## Finding a crystal with a specified density of states near the Fermi level among crystals that contain nickel

A density of states near the Fermi level of 0.201 states/eV per atom, with a tolerance of 0.010 states/eV per atom, is to be found among 8 crystals that contain nickel. Each candidate is calculated separately with HISS in the unnamed plane-wave code. Prior to these calculations, the geometries were relaxed using another method, PBEsol. Values of mean atomic mass are known in advance for all candidates and are shown below.

| candidate | structure | mean atomic mass (u) |
|---|---|---|
| CoNi8 | I4/mmm | 58.72 |
| MnGaNi | P6_3/mmc | 61.12 |
| MnNiSi | P6_3/mmc | 47.24 |
| MnNiSn | P6_3/mmc | 77.45 |
| SrTaNiAs2 | I-4m2 | 95.42 |
| MnNiGe | P6_3/mmc | 62.09 |
| MnNi3 | Cu3Au type | 57.75 |
| SrNiWAs2 | I-4m2 | 96.00 |

Earlier results for crystals that contain nickel indicate that those with a higher mean atomic mass mostly have a higher density of states near the Fermi level, and the choice was guided by this. For SrNiWAs2, taken as the first candidate, 0.549 states/eV per atom is obtained. To bring the result down, MnNiSi was tried, having a lower mean atomic mass of 47.24 u. It gives 0.204 states/eV per atom. This crystal meets the tolerance and is the one that was looked for.